The question addressed here is what biaxial strain in the (11-20) plane gives Ge5Sn3 (P3m1) a mean nearest-neighbour distance of 2.530 Å, allowing a deviation of 0.001 Å. It is answered by calculations with GFN1-xTB in tblite 0.8.0. Results can be obtained at -3, -2, -1 and 0 %, but not at intermediate or further settings.

The search begins at -1 %, where the result is 2.519 Å. So far the value is too low. It is known that stretching a crystal usually moves its atoms apart. The search therefore continues with 0 %, and the result is 2.530 Å. The result is within the tolerance, so no further runs are needed. The search required two runs in total.